## Finding a crystal with a set elastic constant C11 among crystals that contain silicon

To find which of 11 crystals that contain silicon reaches an elastic constant C11 of 148.23 GPa within 10.00 GPa, we ran MACE-MPA-0 calculations in MACE, one candidate at a time. Each candidate's volume per atom had been calculated earlier. These values are given below.

| candidate | structure | volume per atom (Å³) |
|---|---|---|
| Co2IrSi6 | P-3m1 | 13.8 |
| Pd3RuSi3Ge | R3 | 14.0 |
| Si3Ge2Sn2C3 | P3m1 | 17.1 |
| Mn2Si5 | P4/mmm | 13.6 |
| SiGeSn2O8 | I-4 | 10.4 |
| Ir8Si7Ge | R3 | 13.4 |
| ZnSiN2 | R3m | 10.9 |
| FeRuSi4 | R-3m | 14.2 |
| Ir3RuSi3Ge | R3 | 13.4 |
| Si3N4 | I-43d | 9.8 |
| Mg3Si2GeAs6 | P31m | 25.7 |

Among crystals that contain silicon, a larger volume per atom had mostly gone with a lower elastic constant C11 in earlier results, and we chose candidates accordingly.

1. For Pd3RuSi3Ge, the first candidate, the result was 169.54 GPa.
2. Since the result was too high, we chose FeRuSi4, with a larger volume per atom (14.2 Å³). Its result was 170.22 GPa.
3. For FeRuSi4, the value moved away from the target, which showed that the volume per atom was not the only factor. We carried on with the search. Since the result was too high, we chose Si3Ge2Sn2C3, with a larger volume per atom (17.1 Å³). Its result was 150.78 GPa.

This was the crystal we were looking for, so the search ended after three runs.